Which of these 11 crystals that contain vanadium has a density of states near the Fermi level of 0.9 states/eV per atom, within 0.1 states/eV per atom? We calculate the density of states near the Fermi level one candidate at a time, using PBEsol in VASP 6.6.1.

Earlier calculations give the mean nearest-neighbour distance of each candidate:

```
candidate,mean nearest-neighbour distance (Å)
Nb2VN3 (R32),2.15
TiVC2 (P4/mmm),2.10
V2Cu3Ir3 (P-4m2),2.59
Ca2VInO6 (P4/mmm),2.07
TaV4C5 (I4/mmm),2.04
YVB4 (Pmmm),1.97
V3CN2 (Amm2),1.93
Zr2HfVN4 (Pmm2),2.18
La2VCuO6 (P4/mmm),2.04
SrV2As2 (P-3m1),2.58
V6FePt (Pm-3),2.36
```

For crystals that contain vanadium, earlier results show a trend: those with a larger mean nearest-neighbour distance mostly have a higher density of states near the Fermi level. The search uses this.

1. First candidate: V6FePt. Its density of states near the Fermi level is 0.7 states/eV per atom.
2. The value falls short. A crystal with a larger mean nearest-neighbour distance should help. SrV2As2, at 2.58 Å, gives 0.5 states/eV per atom.
3. The run on SrV2As2 did not follow the mean nearest-neighbour distance trend. The result moved away from the target. The search goes on. To raise the value, V2Cu3Ir3 was calculated next, its mean nearest-neighbour distance being 2.59 Å and thus larger. The result was 0.9 states/eV per atom.

This crystal fits the target 0.9 states/eV per atom. The search ends here, after three runs.